Finding the biaxial strain in the (001) plane that gives Ni4SiGe3 (Pm) the wanted mean nearest-neighbour distance

The question is at which biaxial strain in the (001) plane the mean nearest-neighbour distance of Ni4SiGe3 (Pm) reaches 2.325 Å, within 0.001 Å. I answer it with PET-OMAD-S calculations in UPET. Only the following settings can be run: -2, -1, 0, +1 and +2 %.

A first calculation at 0 % yields 2.312 Å.
It is known that stretching a crystal usually moves its atoms apart. The value I have is too low, so I stepped to +1 % on the appropriate side and obtained 2.318 Å.
A linear estimate from the last two points puts the target near +2.2 %. I ran the closest setting, +2 %, and got 2.325 Å.
This value is acceptable, and I stopped the search.